The question is which of 11 crystals of two elements has a minimum direct gap of 3.7 eV, within 0.1 eV. The minimum direct gap is calculated for one candidate at a time with PBE in CP2K.

For each candidate, the table below lists the formation energy from earlier calculations.

| candidate | structure | formation energy (eV/atom) |
|---|---|---|
| La2O3 | P-3m1 | -3.33 |
| Ta3N5 | Imm2 | -1.06 |
| ZnO | P4_2/mnm | -1.40 |
| Y2O3 | R-3c | -3.53 |
| TiO2 | Pa-3 | -2.80 |
| GeO2 | P4_12_12 | -1.48 |
| Si7Ge | R3m | 0.01 |
| YN | P6_3/mmc | -1.70 |
| Rb2Se5 | P2_12_12_1 | -0.60 |
| K2Se5 | P2_12_12_1 | -0.59 |
| CdSe | wurtzite | -0.62 |

Earlier results for crystals of two elements show that those with a higher formation energy mostly have a smaller minimum direct gap. This guides the choice of the next candidate.

The first candidate is TiO2, and its minimum direct gap comes out as 1.7 eV. Too low, so I pick Y2O3, whose formation energy is lower at -3.53 eV/atom. Its result is 4.6 eV. A straight line through the last two results puts the target at a formation energy of about -3.30 eV/atom. Of those left, La2O3 comes nearest (-3.33 eV/atom). It gives 4.0 eV. Summary after three runs: the search found no crystal. With 3.7 eV as the target, the search rule and the results in hand place the wanted formation energy between -3.33 eV/atom and -2.80 eV/atom, and no remaining candidate has a value there. The closest result was 4.0 eV, for La2O3.